Biaxial strain in the (001) plane needed for a chosen minimum optical phonon frequency in In2AsP (P-4m2)

The minimum optical phonon frequency of In2AsP (P-4m2) should come to 60.7 cm⁻¹, within 0.5 cm⁻¹. I search over the biaxial strain in the (001) plane, with PBE+D3 in CP2K 2026.2. Only -1.2, 0, +1.2 and +2.4 % can be computed, so I stay with those.

First run, at 0 %: 64.4 cm⁻¹. Above the target. To find the direction, I add a run at +2.4 %. It gives 70.5 cm⁻¹. Drawing a straight line through the last two results, I expect the target at about -1.5 %. At -1.2 %, the nearest setting, the result is 60.5 cm⁻¹. -1.2 % meets the target with 60.5 cm⁻¹. I needed three runs.